There are 10 crystals of space group Pm to choose from. We want one whose minimum direct gap is 1.19 eV, to within 0.02 eV. The minimum direct gap is calculated for each candidate in turn, with GPAW at the rSCAN level. All calculations start from structures relaxed with rev-vdW-DF2.

We list the mean atomic mass of each candidate, which is already known.

| candidate | mean atomic mass (u) |
|---|---|
| Ge2Sn2Te3Se | 105.6 |
| Ge4Se3S | 69.9 |
| Pb4Te2SeS | 149.4 |
| Sn4Se3S | 93.0 |
| Ge4Te2SeS | 82.1 |
| Ge3SnS4 | 58.1 |
| Ge3SnSe3S | 75.7 |
| Ge4TeSeS2 | 70.2 |
| Ge3SnSe4 | 81.6 |
| Ge6Sn2Se5S3 | 72.8 |

Earlier results for crystals of space group Pm show a trend. Those with a higher mean atomic mass mostly have a smaller minimum direct gap. We use this to guide the choice.

For Ge3SnS4, the first candidate, we get 1.39 eV. Too high. We move to a higher mean atomic mass and try Ge3SnSe3S (75.7 u). The result is 1.07 eV. The last two results suggest, by a straight line, a mean atomic mass of about 69.1 u. Among those left, Ge4Se3S is nearest with 69.9 u. It yields 1.18 eV. This crystal meets the target of 1.19 eV within the tolerance. We stop here, after three runs.